Screening crystals that contain vanadium by their formation energy

Here we search 11 crystals that contain vanadium for one whose formation energy comes to −0.52 eV/atom within 0.08 eV/atom. Calculations with LAK in VASP are run for one candidate at a time. For each candidate, the mean nearest-neighbour distance is known from previous calculations. These values are collected here.

| candidate | structure | mean nearest-neighbour distance (Å) |
|---|---|---|
| TaV2MoGe2 | P4mm | 2.595 |
| TiTaV2Ge2 | P4mm | 2.606 |
| Ta2VC3 | P-3m1 | 2.186 |
| VMoC2 | P-3m1 | 2.153 |
| VRu | CsCl type | 2.617 |
| VWN2 | Pmm2 | 2.132 |
| VN | NiAs type | 2.067 |
| BiVO4 | I4_1/amd | 1.845 |
| V3Ga | Cmmm | 2.603 |
| LiV4BiO12 | P-1 | 1.794 |
| TaV2N3 | R32 | 2.123 |

Earlier results for crystals that contain vanadium show that those with a larger mean nearest-neighbour distance mostly have a higher formation energy. We used this to guide our choice of candidates.

Our first choice is VWN2, with a calculated formation energy of −0.75 eV/atom. That is too low. The next candidate should have a larger mean nearest-neighbour distance, so we choose Ta2VC3, with 2.186 Å, and obtain −0.60 eV/atom. That matches the target of −0.52 eV/atom, and so this crystal is the one sought. The search took two runs in total.